Here the search runs over 13 crystals that contain osmium: the aim is a formation energy of -2.006 eV/atom, within 0.090 eV/atom, and each candidate is calculated on its own with PBE+U in VASP.

Here are the candidates alongside their volume per atom, as found in earlier calculations.

\begin{tabular}{lrr}
\hline
candidate & structure & volume per atom (Å³) \\
\hline
GdOs2As2 & P4/nmm & 18.3 \\
Ca3MnOs2O9 & Cmcm & 12.6 \\
EuOsC2 & Cmcm & 15.7 \\
Ca2CoOsO6 & P2\_1/c & 11.8 \\
EuDyOsB2 & Pnma & 19.4 \\
Mn2Os2O7 & Fd-3m & 11.7 \\
Co2Os2O7 & Fd-3m & 11.3 \\
GdTbOs2Sn4 & Immm & 23.7 \\
La5FeOs3O16 & P-1 & 13.2 \\
Cr6OsO12 & R-3 & 10.5 \\
Eu2GaOs5Si8 & I4/mmm & 15.6 \\
GdEr2OsGe3 & Cmcm & 20.9 \\
Mg2MnOsO6 & P2\_1/c & 10.6 \\
\hline
\end{tabular}

Looking at earlier results for crystals that contain osmium, a larger volume per atom generally comes with a higher formation energy. This trend, limited to crystals that contain osmium, shapes the search.

1. For Eu2GaOs5Si8, the first crystal calculated, the formation energy is -0.160 eV/atom.
2. The last result is too high. Going to a smaller volume per atom means Cr6OsO12, with 10.5 Å³, and its result is -2.031 eV/atom.

This is the crystal being sought, so the search ends here.